# Identifying one of the crystals of space group C2/m with a specified mean nearest-neighbour distance

This entry records a search among 17 crystals of space group C2/m for one with a mean nearest-neighbour distance of 2.30 Å, to within 0.04 Å. Candidates are calculated one after another using r2SCAN in VASP 6.6.1.

The following table gives the known mean atomic mass of each candidate.

| candidate | mean atomic mass (u) |
|---|---|
| Ag3SbTe4 | 119 |
| LiCu7O4 | 43 |
| Sc3Ga2InN6 | 39 |
| ZrHf6N7 | 90 |
| Sc2Al3InN6 | 31 |
| W3Mo5N8 | 71 |
| Co2As2O7 | 35 |
| ZnPb5Te6 | 156 |
| Ba2PbBiO6 | 79 |
| Mg2Ge3 | 53 |
| La2TeSO2 | 78 |
| BaZrAl8 | 44 |
| Zr3Ti2N5 | 44 |
| TiNbAl6 | 38 |
| Nb5Ag3 | 99 |
| Li3In2CoO6 | 34 |
| AlGaInTe3 | 99 |

The choice is guided by a trend seen in earlier results for crystals of space group C2/m: where the mean atomic mass is higher, the mean nearest-neighbour distance is mostly larger as well. First, Co2As2O7 was calculated, giving 1.77 Å. Too low. Following the rule of thumb, Ba2PbBiO6 was chosen next for its higher mean atomic mass of 79 u, and it gave 2.29 Å. The result matches the target of 2.30 Å, so this is the crystal that was looked for. The search took two runs.